Calculations with PBE in CP2K serve to find the biaxial strain in the (001) plane at which the mean nearest-neighbour distance of Ba2ZrTiO6 (Amm2) equals 2.1523 Å within 0.0005 Å. No settings other than 0, +1, +2 and +3 % were accessible to the calculations.

The initial run at 0 % yields 2.1480 Å. The result is too low, and because stretching a crystal usually moves its atoms apart, the search moves to +1 %, where the value is 2.1521 Å. This falls within the tolerance, which concludes the search.